## Data for ZrMn2Ru4Mo (R-3m): maximum atomic spin moment against biaxial strain in the (0001) plane

At which biaxial strain in the (0001) plane does the maximum atomic spin moment of ZrMn2Ru4Mo (R-3m) reach 3.290 μB, within 0.005 μB? This is determined by calculations with PBEsol in FLEUR MaX-R8.1. No settings other than -1.5, -0.75, 0, +0.75 and +1.5 % were considered in the calculations.

The search is started at −0.75 %, where 3.314 μB is obtained. The value is too high. Since one run does not show which way to go, a second run is made at +0.75 %. It gives 3.360 μB. A linear estimate through the last two results gives about −1.53 %. The closest available setting, −1.5 %, is used next and yields 3.291 μB. The deviation from the target is within the tolerance. The search was therefore closed.